Screening crystals of space group P2/m by their shear modulus

This search asks which of 12 crystals of space group P2/m reaches a shear modulus of 106.43 GPa, within 4.00 GPa. We use PET-MAD-S 1.6 in UPET and calculate one candidate at a time.

The table below lists the mean nearest-neighbour distance for each candidate, taken from earlier calculations.

| candidate | mean nearest-neighbour distance (Å) |
|---|---|
| MgInS2I | 2.59 |
| GaAgB4C4 | 1.69 |
| WMo3N4 | 2.17 |
| Cs5RbBr6 | 3.69 |
| CrWMoO9 | 1.85 |
| Cu2AuPdSn4 | 2.67 |
| Y2ScGaN4 | 2.26 |
| Ta6CN5 | 2.16 |
| TaVS5 | 2.28 |
| Cs5RbI6 | 3.93 |
| Mg2AlIn | 3.02 |
| Cs5RbCl6 | 3.53 |

Our choice was guided by earlier results for crystals of space group P2/m, which show that those with a larger mean nearest-neighbour distance mostly have a lower shear modulus.

The calculation for Ta6CN5, the first candidate, gives 90.84 GPa. The result is below the target. Following the rule of thumb, we turn to a smaller mean nearest-neighbour distance and try CrWMoO9 (1.85 Å), which gives 108.48 GPa. With 108.48 GPa, CrWMoO9 is a crystal that meets the target. That took two runs.